This section shows how to search a set of 12 zinc-doped crystals for a maximum gap near the Fermi level of 1.2 eV, within 0.1 eV. The maximum gap near the Fermi level of each candidate is calculated in turn with PBEsol in the unnamed code.

The table below lists the distance to the site's neighbours of each candidate, as known from earlier calculations.

| candidate | crystal structure | defect | mean distance to neighbours (Å) |
|---|---|---|---|
| AlGaSbP | Cm | Zn-doped, −1.5% biaxial strain in the (10-10) plane, cell of 36 atoms | 2.460 |
| Ga7As3P4 | R3 | Zn-doped, cell of 28 atoms | 2.376 |
| AlAgTe2 | I-42d | Zn-doped, cell of 32 atoms | 2.670 |
| Al2CuAgTe4 | I-42m | Zn-doped, cell of 32 atoms | 2.631 |
| AlBN2 | Pmc2_1 | Zn-doped, cell of 64 atoms | 1.960 |
| Al2Ga4P5N | C2 | Zn-doped, cell of 36 atoms | 2.043 |
| KMgF3 | cubic perovskite | Zn-doped, cell of 40 atoms | 2.022 |
| GaAlAs2 | Cm | Zn-doped, cell of 36 atoms | 2.429 |
| KInTe2 | I4/mcm | Zn-doped, cell of 32 atoms | 2.692 |
| YGaO3 | Pnma | Zn-doped, cell of 40 atoms | 2.037 |
| NbInO4 | P2/c | Zn-doped, cell of 24 atoms | 2.117 |
| BP | wurtzite | Zn-doped, cell of 72 atoms | 2.176 |

Earlier results for zinc-doped crystals show that those with a larger distance to the site's neighbours mostly have a smaller maximum gap near the Fermi level. We use this trend to guide our choice.

We begin with Zn-doped Al2CuAgTe4. Its maximum gap near the Fermi level comes out as 0.6 eV. This is too low, so we next choose a crystal with a smaller distance to the site's neighbours: Zn-doped AlGaSbP, whose distance to the site's neighbours is 2.460 Å. It gives 0.3 eV. The result for Zn-doped AlGaSbP has moved away from the target, contrary to the rule of thumb. This shows that the distance to the site's neighbours is not the only factor that matters. We are below the target, so we look for a smaller distance to the site's neighbours. The choice falls on Zn-doped Ga7As3P4, with 2.376 Å, which gives 1.2 eV. Its value matches the target of 1.2 eV within the tolerance, so this crystal is the one we sought.